### Band gap of Ba2ZrPbO6 (P4/mmm) as a function of strain along [001] under uniaxial stress

This search determines the strain along [001] under uniaxial stress that brings the band gap of Ba2ZrPbO6 (P4/mmm) to 2.291 eV (tolerance 0.040 eV). Each run is a PBE0@PBE calculation in GPAW 26.7.0. The structures had been relaxed with PBEsol before these calculations. Runs are available only at -3, -1.5, 0, +1.5 and +3 %.

A first calculation at 0 % yields 2.591 eV. The value exceeds the target. With a single point the direction is unknown, so the next run is at -3 %, giving 2.909 eV. A linear estimate from the last two runs puts the target near +2.8 %. The closest setting available is +3 %, and it yields 2.188 eV. A straight line through the last two runs reaches the target at about +2.1 %. The nearest available setting, +1.5 %, gives 2.383 eV. The target of 2.291 eV lies between the results for the neighbouring settings +1.5 % and +3 %, but neither is within the tolerance. The closest is +1.5 %, with 2.383 eV. A straight line between the two results reaches the target at about +2.2 %.